### Finding a crystal with a chosen maximum zone-centre phonon frequency without LO shift among crystals of three elements

Our search covers 11 crystals of three elements. The target is a maximum zone-centre phonon frequency without LO shift of 234.33 cm⁻¹ with a tolerance of 10.00 cm⁻¹. Each step is one calculation with PBEsol in GPAW. We start from values found in earlier calculations. The following table gives the mean nearest-neighbour distance for each candidate.

| candidate | structure | mean nearest-neighbour distance (Å) |
|---|---|---|
| SrCd2As2 | P-3m1 | 2.79 |
| AlGa2As3 | I-4m2 | 2.46 |
| Ti2HgSn | Pmmm | 2.93 |
| Sc3TlC | Pm-3m | 2.43 |
| TiSnS4 | I-4 | 2.29 |
| SnPbSe2 | R-3m | 2.99 |
| NaHgSb | P6_3/mmc | 3.00 |
| Na2CdSe2 | Ibam | 2.74 |
| SrCaF4 | R-3m | 2.38 |
| Li2CuBr3 | P-3m1 | 2.68 |
| AuSiAs | half-Heusler | 2.67 |

For crystals of three elements, earlier results suggest a pattern. Where the mean nearest-neighbour distance is larger, the maximum zone-centre phonon frequency without LO shift is mostly lower. We let this guide the search.

The search opens with Sc3TlC, whose maximum zone-centre phonon frequency without LO shift turns out to be 463.50 cm⁻¹.

Too high. To bring the value down, we move to a larger mean nearest-neighbour distance. The next candidate is Ti2HgSn with 2.93 Å, and it gives 240.33 cm⁻¹.

That value is near enough to the target, and we stop here with this crystal.